To find the biaxial strain in the (001) plane at which Si3Ge2SnC2 (Cm) has an in-plane stress of -1.5 GPa, within 0.2 GPa, a series of PET-OMat-S calculations was run in UPET. Runs can be performed at -1, -0.5, +0.5 and +1 %, and at no settings in between.

A first calculation at -0.5 % returns -1.1 GPa. At this point the result is too high. It is known that more stretching needs more tensile stress. This points the search toward -1 %, where the value is -2.1 GPa. Both neighbouring settings, -1 % and -0.5 %, miss the tolerance, although the target of -1.5 GPa lies between their results. The search therefore reports -0.5 % as the closest, with -1.1 GPa. Interpolating linearly between the two results gives an estimate of about -0.70 %.